We determine at what thickness of a film with (010) faces the density of states near the Fermi level of Ta2NbCN2 (Amm2) comes to 0.484 states/eV per atom within a tolerance of 0.030 states/eV per atom. The calculations are carried out with PBE in CP2K 2026.2. Only the settings 4.6, 9.2, 13.8 and 18.5 Å are admissible in the runs, which means that the search proceeds over these values alone.

We begin at 13.8 Å, where the calculation yields 0.387 states/eV per atom. This value is too low, and since a single run does not show which way to go, a second run is made at 18.5 Å. It gives 0.364 states/eV per atom. Because the change took the value further from the target, the search turns to 4.6 Å, on the other side, which yields 1.015 states/eV per atom. The results at 4.6 Å and 13.8 Å lie on opposite sides of the target. We therefore try 9.2 Å, in between, and obtain 0.484 states/eV per atom. Since this falls inside the tolerance, the search ends, after four runs in total.